The volume per atom of AgW (CsCl type) as a function of pressure

At what pressure would the volume per atom of AgW (CsCl type) reach 16.06 Å³, within 0.03 Å³? Calculations with r2SCAN in VASP were used to find out. Only a fixed set of settings was available for the simulations: 0, 2, 4 and 8 GPa.

Starting at 2 GPa, the calculation returned 16.20 Å³. With the current value too high, the search drew on a basic fact: pressure lowers the volume per atom. Following it, the next run was made at 8 GPa and gave 15.80 Å³. A straight line through the last two runs reached the target at about 4.1 GPa. The nearest available setting was 4 GPa, which gave 16.06 Å³. This matched 16.06 Å³ closely enough, and the search was complete.